The mean nearest-neighbour distance of HfB2 (P6/mmm) as a function of pressure

Calculations with PBEsol in VASP serve to find the pressure that brings the mean nearest-neighbour distance of HfB2 (P6/mmm) to 2.012 Å, to within 0.001 Å. Calculations are available only at 0, 2.5, 5 and 10 GPa, so the answer must be chosen from these settings.

A first calculation at 0 GPa yields 2.035 Å. It is known that pressure usually brings the atoms closer together. The present value is too high, so the search moves to 5 GPa and obtains 2.023 Å.

A straight line through the last two runs reaches the target near 9.6 GPa. The nearest available setting, 10 GPa, gives 2.012 Å. The target of 2.012 Å is thereby reached within the tolerance, after three runs in total.